**Choosing the pressure for a desired lattice parameter a in Cs2AgBiBr6 (Fm-3m)**

The lattice parameter a of Cs2AgBiBr6 (Fm-3m) depends on the pressure, and the task is to find the setting at which it equals 11.1455 Å within 0.0300 Å. All calculations use r2SCAN in VASP 6.6.1. Only the settings 0, 1.5, 3 and 6 GPa are available for the runs.

The first calculation, at 0 GPa, gives 11.3411 Å. Pressure usually shortens the lattice parameters, as is known from physics. With the current value too high, this fixes the side on which the next setting lies, and 3 GPa was therefore run. Its result was 10.9951 Å. A linear estimate from the last two points puts the target at roughly 1.7 GPa. The next run is therefore made at 1.5 GPa, the nearest available setting, and gives 11.1460 Å. This is within the tolerance, and the search ends here after three runs.